To find the share of Ir replaced by Cu that gives Ir (fcc) a lattice parameter a of 3.730 Å (within 0.010 Å), I ran a series of PBEsol calculations in VASP. Only the following settings can be run: 0, 25, 50, 75 and 100 %.

The first run, at 100 %, gives 3.568 Å.

At an end of the range, the first value was too low. There is nothing further out to try, so the search steps inward to 75 %, where the value is 3.646 Å.

From a straight line through the two most recent results, the target should be at about 48 %. The run at 50 %, as close as possible to that, gives 3.725 Å.

That falls within the tolerance around the target, which ends the search.